The question addressed was which of 9 crystals that contain phosphorus would have a minimum direct gap of 0.89 eV with a tolerance of 0.05 eV. Calculations with r2SCAN+D4 in VASP 6.6.1 were performed on one candidate at a time.

For each candidate, the formation energy obtained in earlier calculations is listed in the table that follows.

```
candidate  structure  formation energy (eV/atom)
AlB2AsP2       I-4m2                      -0.265
P2O3           Fd-3m                      -1.658
Al5InAs5P         Cm                      -0.575
GaBP2          P-4m2                      -0.282
Al5GaAs5P         Cm                      -0.600
Al5SbAs5P         Cm                      -0.403
Al4PN3            Cm                      -1.187
AlGa3As3P       Amm2                      -0.494
Al4As3P         Amm2                      -0.637
```

For crystals that contain phosphorus, previous results indicated that the formation energy and the minimum direct gap mostly moved in opposite directions, those with a higher formation energy having a smaller minimum direct gap. This informed the selection.

1. Al5GaAs5P was calculated first, and its minimum direct gap was found to be 2.06 eV.
2. Being too high, the result led to the choice of AlB2AsP2, a crystal with a higher formation energy of -0.265 eV/atom, which yielded 0.92 eV.

The value agreed with the target of 0.89 eV, so this crystal was taken as the one sought.